This search goes through 15 crystals of space group Pmm2 to find a formation energy of -1.390 eV/atom, within 0.080 eV/atom. We calculate the formation energy with PBEsol in the unnamed plane-wave code for one crystal at a time.

Earlier calculations provide the following values of the mean nearest-neighbour distance for the candidates.

```
candidate       mean nearest-neighbour distance (Å)
Hf3V5N8                                       2.080
MgZn5S6                                       2.329
AlGa3Sb3P                                     2.554
HfTiPb2O6                                     2.036
Sr2VInS6                                      2.440
TiTaNbRu3                                     2.654
TaPb2BiO6                                     2.080
Mg2ZnCdO4                                     2.127
Ga3In3Sb2As2P2                                2.517
HfTa2NbN4                                     2.210
ZrNbPb2O6                                     2.106
HfTi2VN4                                      2.106
CuPd3Sn2Bi2                                   2.694
VW2MoC4                                       2.159
AlGaPN                                        2.063
```

Earlier results for crystals of space group Pmm2 guide the search. In these crystals, the formation energy is mostly higher when the mean nearest-neighbour distance is larger.

1. The first candidate, AlGa3Sb3P, gives -0.168 eV/atom.
2. The result lies above the target. We therefore turn to HfTa2NbN4, whose mean nearest-neighbour distance of 2.210 Å is smaller, and obtain -1.366 eV/atom.

That matches the target of -1.390 eV/atom, and the search stops after two runs.